The question here is the biaxial strain in the (100) plane at which Li4Fe3MoP4 (Amm2) attains a volume per atom of 13.6 Å³, within 0.1 Å³, and it is answered by calculations with SevenNet-l3i5 in SevenNet. Runs could be performed at -3, -2, -1 and 0 % and at no other settings.

At 0 %, the first run yields 14.2 Å³. The value so far was too high. Since stretching a crystal usually gives it more volume, the next run moved to −1 %, which gave 14.0 Å³. On a straight line through the two latest results, the target falls at about −3.0 %, and the run at −3 %, the nearest available setting, gives 13.6 Å³. That result is within the tolerance, and no further runs were needed.